Solving for the pressure at which Ca3WO6 (R-3) reaches a target band gap

At which pressure does the band gap of Ca3WO6 (R-3) come to 3.41 eV, within 0.01 eV? We answer this with PBEsol calculations in VASP 6.6.1. The search is limited to the settings 0, 4, 8 and 16 GPa.

First run: at 8 GPa, the value is 3.46 eV. The value is too high. With one run, the direction is unclear. We add a run at 0 GPa, with result 3.36 eV. Draw a straight line through the last two points. It meets the target near 4.0 GPa. At 4 GPa, the closest setting, we get 3.41 eV. This is close enough. The search is complete after three runs.

The next table gives each run from this solution in sequence.

```
pressure (GPa),band gap (eV)
8,3.46
0,3.36
4,3.41
```